Screening crystals of three elements for a given band gap

Using Quantum ESPRESSO 7.5 with rev-vdW-DF2, we calculate the band gap of 10 crystals of three elements one by one until one comes to 0.36 eV, within 0.07 eV. Before these calculations, all structures were relaxed with a different method, PBEsol. The table below lists the mean atomic mass of each candidate, which is already known:

| candidate | mean atomic mass (u) |
|---|---|
| LaInPt4 (F-43m) | 172.3 |
| Nb2VW3 (Cmmm) | 131.4 |
| TaNbO5 (Pm) | 50.6 |
| TiNbMo2 (Imm2) | 83.2 |
| ZnHg3S4 (Cm) | 99.4 |
| BaTeSe (Fmmm) | 114.6 |
| Mg3Te2Se (Imm2) | 67.8 |
| GeSn5N8 (F-43m) | 55.6 |
| SiGeSn (P3m1) | 73.1 |
| Cs2SnBr6 (Fm-3m) | 96.0 |

Earlier results for crystals of three elements show that those with a higher mean atomic mass mostly have a smaller band gap. This guides the choice of candidates.

1. First, TaNbO5: the result is 1.79 eV.
2. Since the value is above the target, we turn to Nb2VW3, with a higher mean atomic mass of 131.4 u. It returns 0.00 eV.
3. From the last two results, a linear estimate points to a mean atomic mass of roughly 115.1 u. Among those left, BaTeSe is closest with 114.6 u. It returns 0.42 eV.

This is within the tolerance, so this crystal is the one sought.